Which of 8 crystals of space group P2/m has a band gap of 3.24 eV, within 0.10 eV? To answer this, RPBE calculations are run in VASP on one candidate after another. All structures entering these calculations had previously been relaxed with PBEsol.

Each candidate's mean atomic mass is known from the outset and is listed below.

```
candidate,mean atomic mass (u)
WMo7,107
Ta5Nb,166
BaSrNb4O12,44
BaSrBi4O12,70
Ti2NbWO8,42
BaSrP4O12,30
BaSrSb4O12,50
BaSrAs4O12,40
```

Earlier results for crystals of space group P2/m indicate that a higher mean atomic mass mostly goes together with a smaller band gap. The choice of candidates was based on this. The first calculation is made for WMo7 and gives 0.00 eV. This is too low, so a crystal with a lower mean atomic mass is tried next: BaSrAs4O12, whose mean atomic mass is 40 u. It gives 3.52 eV. A straight line through the last two results puts the target at a mean atomic mass of about 45 u. Of the remaining candidates, BaSrNb4O12 comes nearest, with 44 u, and it gives 3.67 eV. Against the rule of thumb, BaSrNb4O12 lies further from the target than the previous candidate. Evidently the mean atomic mass is not all that counts, and further candidates are considered. With the result too high, BaSrSb4O12 is chosen next for its higher mean atomic mass of 50 u. It gives 3.21 eV. Since this lies within the tolerance, the crystal in question is the one sought, and the search stops after four runs.